The aim is to find the share of Ti replaced by Hf at which Ba2SrTi3O9 (Cmmm) has a mean nearest-neighbour distance of 2.209 Å, within 0.010 Å. Each run is a PBEsol+U calculation in SIESTA 5.4.2. The search is limited to the settings 0, 33.3, 66.7 and 100 %, since runs are possible there and nowhere else.

Starting at 66.7 %, the calculation gives 2.173 Å. The result is too low, but a single run does not show the direction. The next run, at 33.3 %, gives 2.153 Å. The direction was wrong. Going to the other side, at 100 %, the calculation gives 2.233 Å. Among the available settings, none hits the target. The results for 66.7 % and 100 % bracket 2.209 Å, and these two settings are neighbours. The better of them is 100 %, with 2.233 Å. By linear interpolation, the target would be reached at roughly 87 %.